**Searching crystals that contain thallium for a given maximum zone-centre phonon frequency without LO shift**

Using PBEsol in VASP, we go through 14 crystals that contain thallium one at a time, looking for a maximum zone-centre phonon frequency without LO shift of 203.77 cm⁻¹ within 20.00 cm⁻¹.

We start from known values. Earlier calculations give the following mean nearest-neighbour distances:

```
candidate	mean nearest-neighbour distance (Å)
NaTlCl3 (Fm-3m)	2.87
Tl2MoO6 (P-31m)	2.00
Tl2SnCl6 (Fm-3m)	2.67
AlTlO2 (Fd-3m)	2.13
CaTl3 (Cu3Au type)	3.37
NaTl2RhF6 (Fm-3m)	2.21
GaTlAsP (P3m1)	2.49
NaTlO2 (R-3m)	2.34
TlI (rock salt)	3.44
TlAuO (Cmme)	2.16
NaTlO (P6_3mc)	2.35
TlAgHg2Te4 (I-42m)	2.78
GaTlSb2 (P-4m2)	2.72
NaTl3 (Cu3Au type)	3.37
```

Among crystals that contain thallium, a larger mean nearest-neighbour distance mostly goes with a lower maximum zone-centre phonon frequency without LO shift, according to earlier results. That helps us pick the next candidate.

Starting with NaTlO, we get 420.71 cm⁻¹.

That is too high, so next we take a crystal with a larger mean nearest-neighbour distance: TlAgHg2Te4, whose mean nearest-neighbour distance is 2.78 Å. It gives 144.82 cm⁻¹.

A straight line through the last two results puts the target at a mean nearest-neighbour distance of about 2.69 Å. Of those left, Tl2SnCl6 comes nearest (2.67 Å), and it gives 305.92 cm⁻¹.

A linear estimate from the last two results points to a mean nearest-neighbour distance of roughly 2.74 Å. The closest remaining candidate is GaTlSb2, at 2.72 Å, which gives 194.83 cm⁻¹.

GaTlSb2 meets the target with 194.83 cm⁻¹, after four runs in total.